Using SIESTA 5.4.2 at the LDA level, I search 12 films that contain sodium for an ionisation energy of 5.47 eV, with a tolerance of 0.10 eV, calculating one candidate at a time. The geometries come from an earlier relaxation with PBEsol, not from the method used for the properties.

Earlier calculations give the band gap for each candidate, as summarised below.

| candidate | crystal structure | film | band gap (eV) |
|---|---|---|---|
| NaBH4(001) | P4_2/nmc | 8.7 Å | 5.957 |
| Na3LiS4(11-20) | P-6m2 | 8.6 Å | 1.195 |
| Na2SO4(010) | Fddd | 7.3 Å | 4.228 |
| CsNa3O2(100) | C2/m | 13.4 Å | 1.308 |
| NaLiS2(010) | C2/m | 9.2 Å | 1.175 |
| K3Na2Cl5(100) | Immm | 8.3 Å | 4.293 |
| NaSi2N3(110) | Cmc2_1 | 9.5 Å | 3.266 |
| NaNbO3(11-20) | R3c | 5.5 Å | 3.241 |
| K4NaCl5(010) | Immm | 6.2 Å | 5.162 |
| NaLiSb2Se4(010) | Cm | 5.7 Å | 0.549 |
| NaLi2H3(10-10) | P-3m1 | 7.9 Å | 2.318 |
| NaPN2(110) | I-42d | 7.0 Å | 2.821 |

In earlier results for films that contain sodium, candidates with a larger band gap mostly showed a higher ionisation energy. I choose the next candidate accordingly.

I start with NaBH4(001), whose ionisation energy comes out as 6.83 eV. Since the value is too high, the next candidate should have a smaller band gap. I take Na2SO4(010) (4.228 eV), which yields 6.41 eV. The result exceeds the target. I therefore choose NaPN2(110), whose band gap is smaller at 2.821 eV, and obtain 5.36 eV. The last two results, joined by a straight line, place the target at a band gap of roughly 2.968 eV. I take NaNbO3(11-20), whose band gap of 3.241 eV is closest, and obtain 5.93 eV. For a target of 5.47 eV, the results so far narrow the expected band gap to the interval from 2.821 eV to 3.241 eV. None of the untried candidates lies within this interval, and the search therefore ends without a hit. The best result, obtained for NaPN2(110), was 5.36 eV.